The goal is a volume per atom of 21.3 Å³, within 1.0 Å³, found among 8 crystals of three elements. The volume per atom of each candidate is calculated in turn with PBE in Quantum ESPRESSO 7.5.

Already known for all candidates is the mean atomic mass, listed below.

\begin{tabular}{lr}
\hline
candidate & mean atomic mass (u) \\
\hline
ZnPbS2 (R-3m) & 84.17 \\
Li6HgO4 (P4\_2/nmc) & 27.84 \\
Li7Cu2N3 (R-3m) & 18.14 \\
K2Ba3Ca3 (R3m) & 76.30 \\
VFeO4 (Cmmm) & 28.46 \\
BaSrF4 (Fd-3m) & 50.16 \\
Al3AsP2 (P3m1) & 36.30 \\
Ba6In5N (R-3c) & 117.67 \\
\hline
\end{tabular}

For crystals of three elements, the mean atomic mass and the volume per atom have mostly risen together in earlier results. So we pick candidates with that in mind.

We start with Li7Cu2N3 and get 10.9 Å³.

Since the result is too low, we turn to Al3AsP2, which has a higher mean atomic mass (36.30 u). It gives 21.7 Å³.

This is the crystal we were looking for, so the search stops here.